For LiCl (rock salt), we want to find the thickness of a film with (110) faces at which the mean nearest-neighbour distance comes to 2.433 Å, within 0.008 Å. We answer this with calculations using SevenNet-0 in SevenNet 0.13.0. We cannot choose any setting we like here. The only ones we can run are 3.6, 7.2, 10.7 and 14.3 Å.

Our first calculation is at 3.6 Å, and the result is 2.313 Å. A value that is too low at an extreme setting narrows the search a good deal: only the settings on one side are left. Following this, we move on to 7.2 Å. The calculation gives 2.388 Å. The value moved toward the target without reaching it. The next run goes further, to 10.7 Å, and gives 2.433 Å. This is close enough to the target of 2.433 Å, so the search ends after three runs.